Calculations with PBEsol, run in VASP 6.6.1, were used to find the strain along [0001] under uniaxial stress that brings the volume per atom of Ta3AlC2 (P6_3/mmc) to 12.929 Å³, allowing a deviation of 0.007 Å³. For this question the available runs cover -2.25, -1.5, -0.75 and 0 % only.

A first calculation at −0.75 % returns 13.017 Å³. So far the result is too high. It is known that stretching a crystal usually gives it more volume, so −1.5 % is the natural next step, and it gives 12.967 Å³. Taking a straight line through the previous two runs, the target falls at about −2.07 %, and the closest setting that can be used, −2.25 %, produces 12.925 Å³. This meets the target of 12.929 Å³ within the tolerance, and the search is complete.